Which biaxial strain in its plane gives Ge2Sn2Te3Se (single layer) a film height of 8.684 Å? A deviation of up to 0.010 Å is accepted. The film height is calculated with LDA in CP2K 2026.2. Runs are possible only at -0.8, 0, +0.8 and +1.6 %.

The first run, at 0 %, gives 8.758 Å. The result lies above the target. Which way to move is not yet clear, so a second run follows at +1.6 %. It gives 8.621 Å. A straight line through the last two results points to +0.86 %. The nearest setting we can use is +0.8 %. It gives 8.690 Å. This is within the tolerance. The search ends.

The following table gathers the runs above in the order made.

```
strain (%)  height (Å)
0                8.758
1.6              8.621
0.8              8.690
```